CsLiBr2 (P4/nmm): minimum direct gap as a function of isotropic strain

Which isotropic strain gives CsLiBr2 (P4/nmm) a minimum direct gap of 5.6 eV? The tolerance is 0.1 eV. Runs with r2SCAN in the unnamed code settle this. Runs are available only at the following settings: -2.99, -0.35, 0 and +3.47 %.

Starting at 0 % gives a value of 5.2 eV.
The result is too low. A second point is needed to find the direction. At −0.35 % the value is 5.3 eV.
The direction was right, the step too short. A run at −2.99 % goes further. The result is 5.6 eV.
This value counts as a match for the target of 5.6 eV. The search ends here.